# ZrC (rock salt): solving for the share of Zr replaced by Nb at a given longitudinal speed of sound

We want the share of Zr replaced by Nb at which ZrC (rock salt) has a longitudinal speed of sound of 8.68 km/s, to within 0.02 km/s. The runs use PBEsol in VASP. The available settings are 0, 25, 50 and 100 %. There are no runs at any other setting.

First run, at 50 %: 8.59 km/s. Too low, and one run alone gives no direction. At 25 % the result is 8.48 km/s. That step went the wrong way, so next is 100 %, on the other side. It gives 8.68 km/s. That is close enough to 8.68 km/s, within the tolerance, so the search ends after three runs.